The task: find one of 12 crystals that contain copper whose Young's modulus is 83.65 GPa, within 5.00 GPa. We calculate candidates one by one with PET-OMAD-S in UPET 0.3.1. For each candidate, earlier calculations provide the volume per atom. We list these values below.

| candidate | structure | volume per atom (Å³) |
|---|---|---|
| CuIr | WC type | 12.96 |
| BaSrCu4O4 | I-4m2 | 15.27 |
| Cu3AuGe4 | P2/m | 16.04 |
| Sc2CuRu | P4/mmm | 16.13 |
| NbCu3Te4 | I-42m | 26.43 |
| CuPtSb2 | P-3m1 | 19.90 |
| CuAsS2 | P3m1 | 17.66 |
| TaCuTe3 | Amm2 | 24.01 |
| Sc2GaCu3O6 | C2/m | 12.02 |
| Cu6AuPd | Fm-3m | 12.48 |
| ScCuAs2 | P4/nmm | 16.36 |
| Na4MgCu | I422 | 27.60 |

The choice follows a trend from earlier results for crystals that contain copper: a larger volume per atom mostly comes with a lower Young's modulus. The search begins with CuIr, at a Young's modulus of 256.75 GPa. Too high. Na4MgCu has a larger volume per atom, 27.60 Å³. Its result is 17.40 GPa. A straight line through the two latest results points to a volume per atom near 23.55 Å³. The remaining candidate closest to this is TaCuTe3 (24.01 Å³). The calculation yields 58.39 GPa. Too low. CuPtSb2 has a smaller volume per atom, 19.90 Å³. Its result is 90.52 GPa. The search ends here without a match. The results so far and the search rule place the wanted volume per atom between 19.90 Å³ and 24.01 Å³. No untried candidate falls in that range. The closest result is that of CuPtSb2, with 90.52 GPa.